Exercise: searching crystals of space group R3m for a wanted maximum zone-centre phonon frequency without LO shift

The task is to find, among 10 crystals of space group R3m, a crystal whose maximum zone-centre phonon frequency without LO shift is 165 cm⁻¹. A deviation of 20 cm⁻¹ is allowed. The calculations use PET-OMAD-S in UPET 0.3.1, one crystal after another.

From earlier calculations, each candidate has a known bulk modulus. The table gives them.

| candidate | bulk modulus (GPa) |
|---|---|
| SiGe9 | 66.68 |
| InBSbP | 73.99 |
| ZrHf2N4 | 212.52 |
| Li4CdPdPb2 | 46.22 |
| Si5Sn3 | 63.18 |
| In4Sb2AsP | 47.64 |
| TaMoCN | 288.29 |
| ZnCdSe2 | 55.20 |
| Si6SnPb | 68.08 |
| KLaAsCl | 28.04 |

To choose, we look at earlier results for crystals of space group R3m. There, a higher maximum zone-centre phonon frequency without LO shift mostly goes with a higher bulk modulus.

First we calculate InBSbP. This gives 679 cm⁻¹. The value is above the target. The next candidate should have a lower bulk modulus. We take KLaAsCl, whose bulk modulus is 28.04 GPa. The result is 174 cm⁻¹. So this is the crystal we wanted. The search took two runs.